## Searching crystals of two elements for a target elastic constant C11

This page follows a search among 15 crystals of two elements for an elastic constant C11 of 452 GPa, within 20 GPa. Each candidate gets its own optB88-vdW calculation in CP2K.

For each candidate, we already know the formation energy from previous calculations. The table collects these values.

| candidate | structure | formation energy (eV/atom) |
|---|---|---|
| AuSi | NiAs type | 0.20 |
| TaAs | WC type | -0.48 |
| ZrN | rock salt | -2.02 |
| InSe | R3m | -0.53 |
| NbN | NiAs type | -1.26 |
| NbZn3 | Cu3Au type | -0.15 |
| Ge3N4 | Fd-3m | 0.02 |
| Ge3Sb4 | Fd-3m | 0.32 |
| TaN | NiAs type | -1.25 |
| HfS2 | CdI2 type | -1.87 |
| SrCa3 | Cu3Au type | 0.02 |
| HfRu | CsCl type | -0.86 |
| SiGe | zinc blende | 0.05 |
| WSe2 | P6_3/mmc | -0.54 |
| TiZn3 | Cu3Au type | -0.19 |

The choice of candidates follows earlier results for crystals of two elements, in which those with a higher formation energy mostly show a lower elastic constant C11. Our first calculation, for Ge3Sb4, yields 42 GPa. The result is too low. Next comes NbN, whose formation energy is lower at -1.26 eV/atom, and it yields 456 GPa. The search therefore ends with this crystal as the one we are looking for.